## YTaS6 (Pm): setting the volume per atom by share of S replaced by Se

Goal: find the share of S replaced by Se at which the volume per atom of YTaS6 (Pm) reaches 21.812 Å³, within 0.100 Å³. Calculations with r2SCAN+D3(BJ) in VASP are used to answer this. We can run at 0, 33.3, 50, 83.3 and 100 %, with nothing in between.

At 0 %, the first calculation returns 20.645 Å³. With the starting run at the edge of the range and its value too low, all remaining candidates lie on one side. Result for 33.3 %: 21.804 Å³. Close enough to 21.812 Å³. Done after two runs.